Question: which of 9 crystals of space group R3m has a longitudinal speed of sound of 4.6 km/s, within 0.1 km/s? We calculate the longitudinal speed of sound one candidate at a time, using MACE-MPA-0 in MACE. The volume per atom of every candidate is already known from earlier calculations. Here they are.

```
candidate,volume per atom (Å³)
Cd2TeS,31.3
CuAgIBr,29.6
Zn2TeS,24.7
Ga2In3AsP4,25.0
Al4Sb2AsP,25.5
Ge4TeSe3,25.0
MnCdO2,15.6
HfAlWC,15.0
HfV4CN4,9.4
```

The choice is guided by earlier results for crystals of space group R3m. They show that a larger volume per atom mostly comes with a lower longitudinal speed of sound.

Candidate 1 is HfAlWC. It gives 5.1 km/s.

Since the value is too high, we look for a larger volume per atom. MnCdO2 has 15.6 Å³. It gives 4.6 km/s.

This crystal matches the target within the tolerance. The search is done.